## Locating a crystal with a specified lattice parameter a among crystals with the Heusler structure that contain molybdenum

This workflow searches 9 crystals with the Heusler structure that contain molybdenum for a lattice parameter a of 6.3188 Å, accepting results within 0.0100 Å. Each candidate is calculated in turn with PBE in VASP 6.6.1.

For all candidates, the mean atomic mass is available in advance:

```
candidate  mean atomic mass (u)
Ta2CoMo                     129
TiRe2Mo                     129
RuWMo2                      119
Al2NiMo                      52
Ta2OsMo                     162
AlNi2Mo                      60
TiTaMo2                     105
Ti2PtMo                      97
NbNiMo2                      86
```

Earlier results for crystals with the Heusler structure that contain molybdenum show that those with a higher mean atomic mass mostly have a larger lattice parameter a, and this guides the choice of the next candidate.

First, AlNi2Mo is calculated, giving 5.9077 Å. The last result is short of the target, so the search moves to Ta2OsMo, which has a higher mean atomic mass (162 u). It returns 6.4080 Å. Too high. The next choice is Ta2CoMo, whose mean atomic mass of 129 u is lower, and it yields 6.3119 Å. As this falls within the tolerance, the search ends with this crystal after three runs.